We search 10 crystals that contain iridium for a density of states near the Fermi level of 0.381 states/eV per atom, allowing 0.030 states/eV per atom either way. One candidate at a time, the density of states near the Fermi level is calculated with PBEsol in VASP 6.6.1.

Earlier calculations provide the mean nearest-neighbour distance of every candidate, as listed here.

| candidate | mean nearest-neighbour distance (Å) |
|---|---|
| Al5CoNi2CuIr (Pm) | 2.4849 |
| Ta2Co5Ir (Amm2) | 2.4864 |
| MnGa2Ir (P4/mmm) | 2.5934 |
| NiIrGe2 (P2_1/m) | 2.4077 |
| TaIrWMo (F-43m) | 2.7288 |
| Hf2TiIrSi4 (Pm) | 2.5057 |
| IrO2 (rutile) | 1.9589 |
| NiAgIr6 (P-6m2) | 2.6707 |
| Co2AgIr (P4/mmm) | 2.6108 |
| Cu5IrWMo (Amm2) | 2.5381 |

Earlier results show that, for crystals that contain iridium, the density of states near the Fermi level is mostly higher where the mean nearest-neighbour distance is larger. This is the rule we use to pick candidates.

We begin with Hf2TiIrSi4, which gives 0.455 states/eV per atom.

That is too high, so next we take a crystal with a smaller mean nearest-neighbour distance: Al5CoNi2CuIr, whose mean nearest-neighbour distance is 2.4849 Å. It gives 0.369 states/eV per atom.

That makes this crystal the one we wanted, and the search is done.